We look for a crystal with a band gap of 1.95 eV, within 0.10 eV, among 13 crystals that contain aluminium. Candidates are calculated one at a time with PBE, using VASP. Previous calculations provide the volume per atom for all candidates, summarised here.

| candidate | structure | volume per atom (Å³) |
|---|---|---|
| LiTaAlBiO6 | P4mm | 12.1 |
| AlB2N3 | Imm2 | 7.4 |
| AlGa2In2Sb5 | R3m | 32.7 |
| La2YAl3O9 | Cmmm | 10.8 |
| AlAuSb4O12 | P2/m | 12.4 |
| Na2ZrAlBO6 | R3m | 13.3 |
| LuScAl2O6 | P4/mmm | 9.8 |
| YScAlN3 | Imm2 | 11.8 |
| BaLuAl4Ge4 | P2/m | 22.8 |
| TiAl4W | F222 | 16.0 |
| La3AlGa2O9 | P-3m1 | 11.7 |
| GaAl3As4 | P2/m | 19.0 |
| Al3Sb3As5P | P3m1 | 28.9 |

Since earlier results for crystals that contain aluminium mostly pair a larger volume per atom with a smaller band gap, the volume per atom of each candidate serves as a guide to its band gap.

The search begins with AlGa2In2Sb5. Its band gap is 0.00 eV.

Since the value is too low, the next choice is BaLuAl4Ge4, with a smaller volume per atom of 22.8 Å³. The result is 0.00 eV.

The result is below the target. We therefore move to a crystal with a smaller volume per atom, namely LiTaAlBiO6 (12.1 Å³), which gives 1.90 eV.

That value is close enough to 1.95 eV, so this crystal is the one sought, found after three runs.